### Picking a crystal by its band gap from crystals that contain chlorine

To find which of 11 crystals that contain chlorine has a band gap of 2.2 eV, within 0.1 eV, we run LDA calculations in ABINIT 10.8.3 on one candidate at a time. The crystal structures were relaxed beforehand with another method, r2SCAN+D3(BJ).

This table lists the known mean atomic mass of each candidate.

| candidate | mean atomic mass (u) |
|---|---|
| ZrHfCl8 (P2) | 55 |
| ScCl3 (R-3) | 38 |
| PCl3 (P6_3) | 34 |
| ScAlCl6 (R3) | 36 |
| HgCl (I4/mmm) | 118 |
| ZrCl4 (P2/c) | 47 |
| CdCl2 (R-3m) | 61 |
| TiCl4 (P2/c) | 38 |
| AlCl3 (R-3) | 33 |
| MgCl2 (R-3m) | 32 |
| HfCl4 (P2/c) | 64 |

Among crystals that contain chlorine, a higher mean atomic mass mostly goes with a smaller band gap, according to earlier results. This helps us choose. We start with CdCl2. Its band gap comes out as 3.1 eV. This lies above the target. A crystal with a higher mean atomic mass comes next, namely HfCl4 (64 u), and the result is 3.8 eV. The result for HfCl4 moved away from the target, against the rule of thumb, so mean atomic mass is not all that counts. We continue the search. To come down, we choose HgCl, whose mean atomic mass is higher, at 118 u. Its result is 2.2 eV. That matches 2.2 eV closely enough, and we have found our crystal.